We ask what share of Ge replaced by C brings the Debye temperature of SiGe (zinc blende) to 439.25 K, allowing a deviation of 6.00 K. The answer is sought through calculations with PET-OMat-S in UPET 0.3.1. It should be kept in mind that the available settings are restricted to 0, 25, 50, 75 and 100 %, and no calculation can be performed between or beyond them.

The search opens with a run at 25 %, which gives 453.84 K. The value is above the target, and a single run leaves open which way to go. A further run is therefore made at 0 %, with the result 438.87 K. That is close enough to 439.25 K, so no further run is needed. If one interpolates between the runs, the value of exactly 439.25 K corresponds to about 0.6 %.